At which share of Si replaced by In does the distance to the site's neighbours of HfTi3Si8 (Amm2) come to 2.897 Å, within 0.005 Å? Calculations with PET-MAD-S 1.6 in UPET answer this. Only the settings 0, 4.17, 6.25 and 12.5 % can be run.

The search starts at 0 %, which gives 2.797 Å. The extreme setting used first gave a value below the target, so the search continues on one side only, with 6.25 %. The result is 2.867 Å.

Correct direction, insufficient step. Next: 12.5 %. Result: 2.894 Å. The result meets the target of 2.897 Å within tolerance. The search ends after three runs.